Goal: the biaxial strain in the (001) plane that brings the volume per atom of MnFePd6 (Fm-3m) to 14.993 Å³, within 0.010 Å³. Each run is a calculation with CHGNet 0.3.0 in the chgnet package. The calculations can be set up at -1.5, 0, +1.5 and +3 %, and at no other settings.

At -1.5 % the result is 14.810 Å³. So far the result is too low. It is known that stretching a crystal usually gives it more volume. That points to 0 % as the next setting, and it gives 14.906 Å³. A straight line through the last two runs reaches the target at about +1.4 %. The nearest available setting is +1.5 %, which gives 14.988 Å³. That is close enough to the target of 14.993 Å³, and the search stops after three runs.